The goal is a crystal with an effective electron mass of 0.093 mₑ, within 0.010 mₑ, from a pool of 9 crystals of space group Cm. Calculations with r2SCAN, run in VASP 6.6.1, check the candidates one by one. Each candidate's band gap has been calculated before. The values are as follows.

| candidate | band gap (eV) |
|---|---|
| Cd6Te3Se2S | 0.9 |
| AlIn4SbAs4 | 0.4 |
| ZrHfSN2 | 1.3 |
| In2Cd3SnO8 | 0.6 |
| ScAl2Ga2InN6 | 2.4 |
| Zn5PbSe3S3 | 1.4 |
| ZnCd6Te6Se | 1.1 |
| In6AsP5 | 0.8 |
| Sc5AlInN7 | 1.2 |

Within crystals of space group Cm, earlier results link a larger band gap to a larger effective electron mass in most cases. That link steers the choice. The search starts with AlIn4SbAs4, whose effective electron mass turns out to be 0.030 mₑ. The value falls short, which calls for a larger band gap. Next comes In6AsP5, with 0.8 eV, and it yields 0.062 mₑ. A linear estimate from the last two results points to a band gap near 1.2 eV. The closest remaining candidate is Sc5AlInN7, with 1.2 eV, and its result is 0.427 mₑ. If the last two results are joined by a straight line, the target falls at a band gap of roughly 0.8 eV. Of the remaining crystals, Cd6Te3Se2S (0.9 eV) is nearest, and it yields 0.099 mₑ. That is close enough to the target to end the search, after four runs, with this crystal.